**Search among crystals that contain molybdenum for a target density**

Which of 11 crystals that contain molybdenum has a density of 12.465 g/cm³, within 0.300 g/cm³? The density is calculated with RPBE in Quantum ESPRESSO 7.5, one candidate at a time.

Candidates, with their mean atomic mass as already known:

```
candidate           mean atomic mass (u)
IrMo3 (P-6m2)                        120
MoSi2 (I4/mmm)                        51
TaMo2N3 (R32)                         69
WMoN2 (P-6m2)                         77
Ta2MoN3 (R32)                         83
MoN (WC type)                         55
TaWMo2 (P2/m)                        139
TiAl5CoMo (P4/mmm)                    42
ZrMoN2 (P4/mmm)                       54
CrMoSi2 (P2_1)                        51
TiMoN (I-4m2)                         53
```

Among crystals that contain molybdenum, a higher mean atomic mass has mostly gone with a higher density in earlier results. The search uses this as a guide.

First, TaMo2N3 is calculated. Result: 10.889 g/cm³. Below target, so the next candidate is Ta2MoN3, with a higher mean atomic mass of 83 u. It gives 12.815 g/cm³. By a linear estimate, the target corresponds to a mean atomic mass of about 80 u. Among the remaining crystals, WMoN2 at 77 u is closest. It gives 12.281 g/cm³. This matches 12.465 g/cm³ within the tolerance. The search ends here.